To find the biaxial strain in the (100) plane at which Mg2GeSnO6 (Cm) attains a mean nearest-neighbour distance of 1.868 Å, within 0.001 Å, we performed a series of PBEsol calculations with VASP. Since runs are possible only at -1.6, -0.8, 0, +0.8 and +1.6 %, the answer is restricted to these values.

Starting at 0 %, we obtain 1.872 Å. It is known that stretching a crystal usually moves its atoms apart. As the current result was too high, this pointed to -0.8 % as the next setting, and the run there gave 1.868 Å. This value lies within the tolerance, so the search was complete after two runs.